## Finding the share of P replaced by As that gives GaAlP2 (P-4m2) a target mean nearest-neighbour distance

The task was to determine at which share of P replaced by As GaAlP2 (P-4m2) has a mean nearest-neighbour distance of 2.4559 Å to within 0.0050 Å. I answered it with PET-MAD-S 1.6 runs in UPET. In this setup, runs are possible only at 0, 25, 50, 75 and 100 %.

Starting point: 75 %, result 2.4091 Å. With the value too low and only one run done, I chose 100 % as a probe. It gave 2.4566 Å. At 100 % I obtained 2.4566 Å, which meets the target. In total I needed two runs. I estimate by interpolation that exactly 2.4559 Å is reached at about 99.6 %.